At which biaxial strain in the (001) plane does the mean nearest-neighbour distance of Mo4SiGe7 (Pm) reach 2.5677 Å, within 0.0020 Å? We answer this with PBEsol calculations in GPAW. We can only run the calculation at 0, +1.5, +3 and +4.5 %. No other settings are available.

The first setting is +1.5 %. It gives 2.5812 Å. The last run gives a value that is too high. The next setting follows from the fact that stretching a crystal usually moves its atoms apart. It is 0 %, and it gives 2.5666 Å.

This meets the target. The search is over after two runs. Between the runs, the exact value 2.5677 Å lies at about +0.11 %.